Among 13 crystals that contain zinc, we look for a band gap of 2.239 eV within 0.200 eV. Candidates are run one after another with r2SCAN+SOC in the unnamed code. Before these calculations, the crystal structures were relaxed with PBEsol.

The candidates and their known mean atomic masses are as follows.

| candidate | mean atomic mass (u) |
|---|---|
| Zn2AsI (P-6m2) | 83.1 |
| SrZnGaPt (R3m) | 104.5 |
| TiZnTe4 (P2/m) | 103.9 |
| ZnSnO3 (R-3) | 46.4 |
| ZnCdSe2 (R3m) | 83.9 |
| Zn2SbI (P-6m2) | 94.9 |
| ZnGeO3 (R-3) | 37.2 |
| Zn8Hg2Te4SeS5 (R3m) | 83.7 |
| Mg2Zn2Te3Se (R3m) | 80.1 |
| ZnSiO3 (R-3) | 28.3 |
| SrZnF4 (P4/mmm) | 38.2 |
| Sr2MgZnF8 (P4/mmm) | 34.7 |
| Zn3HgTe3S (Pmm2) | 101.4 |

For crystals that contain zinc, earlier results mostly pair a higher mean atomic mass with a smaller band gap. Candidates are picked with this in mind.

Starting from Sr2MgZnF8, the calculated band gap is 5.191 eV. Above target, so we choose a higher mean atomic mass. Mg2Zn2Te3Se (80.1 u) gives 0.905 eV. The value lies below the target. Next is SrZnF4, whose mean atomic mass of 38.2 u is lower, and it gives 4.800 eV. Too high. Moving to a higher mean atomic mass, we try ZnSnO3 (46.4 u) and get 2.141 eV. With this result, the crystal that was looked for is found after four runs.